The uniaxial strain along z is sought at which ZnSiP2 (chalcopyrite) has a band gap of 0.94 eV within 0.01 eV. Each run is a PBEsol calculation in the unnamed plane-wave code. Settings other than -3, -2.25, -1.5, -0.75 and 0 % are not available.

At 0 %, the first result is 1.16 eV. Since the first run, at an extreme setting, came out too high, only the settings on one side remain. Setting −0.75 % follows and gives 1.09 eV. By a straight line through the last two results, the target lies at about −2.36 %. Run at the nearest setting, −2.25 %: 0.94 eV. The result is within the tolerance, so the search stops here, after three runs.